### Finding the biaxial strain in the (001) plane that gives Si2GeN4 (P2_1/m) its desired in-plane stress

At which biaxial strain in the (001) plane does the in-plane stress of Si2GeN4 (P2_1/m) reach 8.8 GPa, within 1.0 GPa? Calculations with PET-OMat-S in UPET are used to answer this question. Calculations are available only at the following settings: -3, -1.5, +1.5 and +3 %.

At -3 %, the starting point, the calculation returns -13.1 GPa. It is well established that more stretching needs more tensile stress. As the current result was too low, the setting +1.5 % was the sensible next choice, and it returned 5.8 GPa. That moved in the right direction, though not sufficiently. Continuing to +3 % yields 11.1 GPa. The search ended without a match. The target of 8.8 GPa falls between the results for the adjacent settings +1.5 % and +3 %, but both miss it by more than the tolerance allows. The nearest result came from +3 %, with 11.1 GPa. Interpolating linearly between the two suggests the target would be reached at about +2.3 %.